How the strain along [001] under uniaxial stress must be set to reach the wanted maximum zone-centre phonon frequency without LO shift in LiGaO2 (P4/mmm)

Task: determine the strain along [001] under uniaxial stress for which the maximum zone-centre phonon frequency without LO shift of LiGaO2 (P4/mmm) equals 748.2 cm⁻¹ to within 6.0 cm⁻¹, using LDA calculations in VASP. Only -1.6, -0.8, 0, +0.8 and +1.6 % may be used as settings for the runs.

A first calculation at 0 % yields 692.3 cm⁻¹. The result is too low. To find the direction a second run is needed: at +0.8 % it gives 664.9 cm⁻¹. A straight line through the two latest results meets the target near −1.63 %, so the next run is at −1.6 %: 750.3 cm⁻¹. That is close enough to the target, so we stop here.